The task is to find which of 8 crystals that contain germanium has a volume per atom of 27.874 Å³, give or take 0.600 Å³. Each candidate is calculated in turn with r2SCAN, using GPAW. We already know the mean atomic mass of all candidates. The table lists it.

| candidate | structure | mean atomic mass (u) |
|---|---|---|
| Ge4P5N3 | R3 | 40.62 |
| Ge5SnPb4 | I-4 | 131.07 |
| GePb4C | P3m1 | 152.24 |
| Si2GeC | P3m1 | 35.20 |
| SiGeSn2Se4S4 | C2 | 65.19 |
| Zr3Ge3N8 | C2 | 43.12 |
| TiGeSnC | P3m1 | 62.80 |
| Si6GeSn | R3m | 44.98 |

The choice of candidates is guided by what earlier results show for crystals that contain germanium: a higher mean atomic mass usually comes with a larger volume per atom.

First in line is Ge4P5N3, with a result of 14.040 Å³.

Too low, so we move to a higher mean atomic mass. The choice is Ge5SnPb4, whose mean atomic mass is 131.07 u, and its result is 31.036 Å³.

This is too high, so the next candidate should have a lower mean atomic mass: SiGeSn2Se4S4, with 65.19 u. It gives 27.902 Å³.

With this, the target of 27.874 Å³ is met within the tolerance, and the search among the crystals is over.